Target mean nearest-neighbour distance in crystals that contain rhodium

The target is a mean nearest-neighbour distance of 2.8937 Å, within 0.0200 Å. The candidates are 9 crystals that contain rhodium. They are calculated one after the other with r2SCAN in GPAW 26.7.0.

Already known for all candidates is the mean atomic mass, listed here:

| candidate | structure | mean atomic mass (u) |
|---|---|---|
| AlRh | CsCl type | 65 |
| TiRhAs | half-Heusler | 75 |
| CaRh2 | cubic Laves | 82 |
| NbRhO4 | I4_1md | 43 |
| BaRh2 | cubic Laves | 114 |
| TiZnRh2 | Heusler | 80 |
| Al4NiRhRu2 | Pmm2 | 59 |
| Al6Cu2Rh | P2/m | 44 |
| Cu2Rh | P-3m1 | 77 |

For crystals that contain rhodium, mean atomic mass and mean nearest-neighbour distance mostly rise together in earlier results. A higher mean atomic mass thus points to a larger mean nearest-neighbour distance. This rule is limited to crystals that contain rhodium.

The first candidate is Cu2Rh. Its mean nearest-neighbour distance comes out at 2.5515 Å. The value falls short. A higher mean atomic mass should help, so BaRh2 (114 u) is next. It gives 2.9602 Å. This is too high. The next candidate should have a lower mean atomic mass. CaRh2, at 82 u, gives 2.8164 Å. The search ends without a match. The results so far and the search rule place the wanted mean atomic mass between 82 u and 114 u. None of the untried candidates falls in that range. The closest result was 2.9602 Å, for BaRh2.